Searching crystals of space group P4/mmm for a target volume per atom

Target: volume per atom of 10.092 Å³ ± 0.500 Å³ among 12 crystals of space group P4/mmm. Candidates are calculated one by one with vdW-DF-cx in VASP.

Each candidate's mean atomic mass is known in advance, as follows:

| candidate | mean atomic mass (u) |
|---|---|
| Hg2TeSe | 151.94 |
| TaInGe2O6 | 53.70 |
| TiAl | 37.42 |
| CdPbS2 | 95.93 |
| TaInSn2O6 | 62.92 |
| TiCu | 55.71 |
| FePd | 81.13 |
| TiNbN2 | 42.20 |
| Mn2GaNiN | 50.46 |
| TaNb2Ru3 | 111.66 |
| TaInPb2O6 | 80.62 |
| CuMo | 79.75 |

For crystals of space group P4/mmm, earlier results link mean atomic mass and volume per atom: where the mean atomic mass is higher, the volume per atom is mostly larger as well. This sets the order of the search.

The search starts at Mn2GaNiN, which gives a volume per atom of 10.610 Å³. Above target. Next is TiNbN2, with a lower mean atomic mass of 42.20 u: 10.178 Å³. TiNbN2 is within tolerance (10.178 Å³). Total: two runs.